Setting the mean nearest-neighbour distance of Si (Cmcm) through the biaxial strain in the (001) plane

I looked for the biaxial strain in the (001) plane at which the mean nearest-neighbour distance of Si (Cmcm) reaches 2.344 Å, within 0.002 Å, by calculating it with PBE in GPAW 26.7.0. Only -2.25, -1.5, -0.75 and 0 % can be used as settings.

Starting at -1.5 %, I obtain 2.331 Å. I found the value to be too low. As stretching a crystal usually moves its atoms apart, the next setting to try was -0.75 %, and it gave 2.343 Å. The value is within the tolerance, so the search was complete after two runs.